The aim is to find which of 9 crystals of 5 elements has a band gap of 2.2 eV, to within 0.1 eV. The band gap is calculated with r2SCAN in GPAW, one candidate at a time.

Values of the formation energy for all candidates, obtained in earlier calculations, are collected in the table below.

```
candidate,structure,formation energy (eV/atom)
Al2Ga2SbAs2P,Cm,-0.445
BeCdSnPbAs4,I-4,-0.161
AlGaIn2Te3Se,Immm,-0.324
BaNaHfBiO6,P4/nmm,-2.419
SiGeSn2Se4S4,C2,-0.464
CdAg2HgAs2S6,P1,-0.307
In2CdSnAs2P2,Fmm2,-0.289
ZnCd3TeSe2S,Cm,-0.716
CdCu2SiTe3Se,Cm,-0.289
```

For crystals of 5 elements, previous results indicate that the formation energy and the band gap tend to move in opposite directions, a higher formation energy mostly accompanying a smaller band gap. The next candidate is chosen with this in mind.

1. For ZnCd3TeSe2S, the first candidate, the band gap comes out at 1.0 eV.
2. This is too low, so the next candidate has a lower formation energy: BaNaHfBiO6, with -2.419 eV/atom. It gives 2.1 eV.

This crystal matches the target within the tolerance and is the one sought.